The minimum optical phonon frequency of crystals that contain selenium and the closest match to a target

A minimum optical phonon frequency of 18 cm⁻¹, within 1 cm⁻¹, is the target for a search among 9 crystals that contain selenium. The calculations use rVV10 in Quantum ESPRESSO, one candidate after another.

Earlier calculations give the volume per atom of each candidate:

```
candidate	structure	volume per atom (Å³)
MoSe2	P6_3/mmc	21.3
Al4TeSeS2	P3m1	25.4
Ge2SeS	Pmn2_1	23.6
WMoSe4	P-6m2	21.3
In4TeSeS2	P3m1	30.3
W2Te3Se	P3m1	25.2
Pb2SeS	P4/nmm	28.8
CrSe2	P6_3/mmc	19.4
Se2C	rutile	28.9
```

Earlier results for crystals that contain selenium show that those with a larger volume per atom mostly have a lower minimum optical phonon frequency. This guides the choice among the candidates.

1. The calculation for WMoSe4 comes first and yields 23 cm⁻¹.
2. Too high, so the search moves to a larger volume per atom. The choice is W2Te3Se, with 25.2 Å³, which gives 22 cm⁻¹.
3. The result is too high. A crystal with a larger volume per atom follows, Pb2SeS at 28.8 Å³, and gives 18 cm⁻¹.

Its result meets the target of 18 cm⁻¹ within the tolerance, and the search among the crystals ends.